Share of W replaced by Ta as a means of setting the film height of WTe2 (sheet)

This page records a search for the share of W replaced by Ta that brings the film height of WTe2 (sheet) to 3.724 Å (tolerance 0.010 Å), using PBEsol as implemented in GPAW. Runs can be carried out at 0, 8.33, 14.29 and 25 % and at no other settings.

The search begins at 0 %, where the result is 3.622 Å.

The value from the first run, taken at an end of the range, was too low. Since the search cannot go further in that direction, it proceeds to 14.29 %, where the value is 3.696 Å.

Continuing beyond the last setting to 25 % gives 3.755 Å, as the previous step had not gone far enough.

Neither 14.29 % nor 25 %, the two neighbouring settings whose results enclose 3.724 Å, comes within the tolerance. The nearer result belongs to 14.29 % and amounts to 3.696 Å. A linear estimate between the two points gives about 19.4 % for the target.